## Co2NiRuSi8 (Cmmm): setting the in-plane stress by changing the biaxial strain in the (001) plane

The target is an in-plane stress of 2.401 GPa for Co2NiRuSi8 (Cmmm), with a tolerance of 0.500 GPa. The biaxial strain in the (001) plane is varied, and each setting is calculated with PBEsol in GPAW. Only the values -2, -1, +1 and +2 % can be sampled in the calculations.

A first run at −1 % yields −2.882 GPa. The value is too low at this point. We moved to +2 %, since more stretching needs more tensile stress. The new value is 4.331 GPa. From a straight line through the last two points, the target lies at about +1.2 %. The run at +1 % gives 2.331 GPa. The target is reached at +1 %, where the value is 2.331 GPa. This took three runs.

The runs are collected in the table that follows, in the order they were carried out.

| strain (%) | in-plane stress (GPa) |
|---|---|
| −1 | −2.882 |
| 2 | 4.331 |
| 1 | 2.331 |